Among 9 sheets that contain gallium, I searched for one whose minimum direct gap is 1.724 eV to within 0.040 eV. Each candidate was calculated separately with PBE+D3(BJ) in GPAW. I start from the mean nearest-neighbour distance of the candidates, which earlier calculations have already determined. The values are listed below.

| candidate | form | mean nearest-neighbour distance (Å) |
|---|---|---|
| GaS | parallel, S over a hollow | 2.356 |
| GaTeCl | 2 layers | 2.367 |
| GaTe | parallel, Te over Te | 2.564 |
| Ga3SeS2 | single layer | 2.382 |
| GaSe | turned 180°, Se over Se | 2.468 |
| Ga3InSe4 | 2 layers | 2.497 |
| Ga4TeSe3 | single layer | 2.491 |
| LiGaCl4 | single layer | 2.390 |
| GaInTeSe | 4 layers | 2.635 |

To choose among the candidates, I rely on earlier results for sheets that contain gallium, which show that those with a larger mean nearest-neighbour distance mostly have a smaller minimum direct gap.

I started with GaTeCl and obtained 2.282 eV. The result is above the target. Next came GaSe, with a larger mean nearest-neighbour distance of 2.468 Å, which gave 1.743 eV. This crystal is the one I was looking for.